Which of 15 crystals of four elements has a band gap of 4.00 eV, to within 0.20 eV? Each candidate is calculated in turn with mBJ in VASP. The crystal structures were relaxed beforehand with r2SCAN. The candidates are listed below with their mean atomic mass, which is already known.

| candidate | structure | mean atomic mass (u) |
|---|---|---|
| Al3SbAsP | Cm | 51 |
| Y2ScGaN4 | R-3m | 44 |
| CaZr2PbO6 | P4/mmm | 53 |
| Al2Ga2SiO8 | Cm | 27 |
| Zr2HfTiO8 | I-42m | 45 |
| Al3GaIn2As6 | Cm | 69 |
| HfSiGeO6 | P2 | 42 |
| BaTi2SnO6 | Amm2 | 45 |
| Ca2TiSnO6 | P4/mmm | 34 |
| Zn4SiGeO8 | P3m1 | 35 |
| ZrSi5Ge2C4 | R3 | 35 |
| RbAlC2O6 | R-3 | 23 |
| ZnCd2HgS4 | Pc | 77 |
| GaInCu2O4 | C2/m | 47 |
| Ti4Co3IrSb4 | P-43m | 87 |

For crystals of four elements, previous results suggest that the band gap is mostly smaller when the mean atomic mass is higher, and the candidates are chosen with this in mind. First, GaInCu2O4 is calculated: 0.89 eV. Too low, so Al2Ga2SiO8 is chosen next for its lower mean atomic mass of 27 u. Its result is 5.50 eV. The last two results, joined by a straight line, reach the target at a mean atomic mass of approximately 34 u. The next candidate is therefore Ca2TiSnO6 (34 u), giving 3.86 eV. That matches the target of 4.00 eV, and the search stops after three runs.